Target: a density of states near the Fermi level of 1.458 states/eV per atom, within 0.030 states/eV per atom, among 10 crystals of space group Fm-3m that contain fluorine. Calculations are PBEsol in GPAW, one candidate per run. The volume per atom for every candidate is known from previous runs. Here they are:

```
candidate,volume per atom (Å³)
ZrNbF6,17.48
Cs2TlWF6,20.54
Na2TlWF6,19.98
Ba6In2NF,33.34
KNa2VF6,16.40
K3CoF6,16.62
Rb2KVF6,17.31
K2TlWF6,19.82
Rb2TlWF6,20.05
Cs2MnTlF6,18.98
```

From what I have seen before for crystals of space group Fm-3m that contain fluorine, the volume per atom and the density of states near the Fermi level tend to rise together. I pick candidates on that basis. Candidate 1 is Rb2KVF6. Result: 0.755 states/eV per atom. That falls short, so I went to a larger volume per atom with Cs2TlWF6 (20.54 Å³): 1.612 states/eV per atom. By a straight line through the last two points, the target lies at a volume per atom of about 19.96 Å³. Of the candidates left, Na2TlWF6 is closest with 19.98 Å³. It gives 1.460 states/eV per atom. This is within tolerance, so the search ends here after three runs.